The aim was to find the share of Hf replaced by Zr at which the linear thermal expansion coefficient at 300 K of HfO2 (P4_2/nmc) reached 11.81 ×10⁻⁶/K, within 0.05 ×10⁻⁶/K. This was done with PBEsol calculations in VASP 6.6.1. Only the settings 0, 25, 50, 75 and 100 % were available for the runs.

The first run, at 100 %, gave 11.03 ×10⁻⁶/K. At the outermost setting the value was too low. This left the settings on one side only, and of these 75 % was taken next. It gave 11.40 ×10⁻⁶/K. A linear estimate from the last two runs put the target at about 47 %, so the next run was made at the nearest available setting, 50 %. It gave 11.67 ×10⁻⁶/K. The last step had gone the right way but not far enough, so the next run was made further on, at 25 %. It gave 11.92 ×10⁻⁶/K. No setting met the tolerance. The neighbouring settings 25 % and 50 % bracketed the target of 11.81 ×10⁻⁶/K, and the nearer result came from 25 %, at 11.92 ×10⁻⁶/K. Linear interpolation between them placed the target at about 36 %.